For Sc4Al3N7 (R-3m), we look for the biaxial strain in the (0001) plane at which the strain normal to the plane comes to -0.8 %, within 0.1 %. Each run is a calculation with MACE-MPA-0+D3(BJ) in MACE 0.3.16. Calculations are available only at the following settings: -2, -1, +1 and +2 %.

A first run at +1 % yields -0.4 %. The value so far is too high. Since a crystal that is stretched in a plane usually gets thinner across it, the next setting should lie on the side this indicates, so we try +2 %. It gives -0.8 %. The search therefore ends after two runs, since the result is within the tolerance.